The question considered here is at which share of Ga replaced by Al the transverse speed of sound of Ga4SbAs2P (P-42m) reaches 3.24 km/s, to within 0.02 km/s. It is answered by calculations with PET-OMat-S in UPET 0.3.1. The available settings are restricted to 0, 25, 50, 75 and 100 %, and no intermediate values can be computed.

At 0 %, the starting point, the result is 2.76 km/s. The first run used a setting at one end of the available range, and its result was too low. Only settings on one side therefore remain, and the next run uses 50 %, which gives 2.97 km/s. Proceeding further in the same direction, the next run is made at 75 %. It gives 3.09 km/s. The previous step was in the correct direction but insufficient. Continuing to 100 % gives 3.23 km/s. The result is thus close enough to the target, and the search is complete after four runs.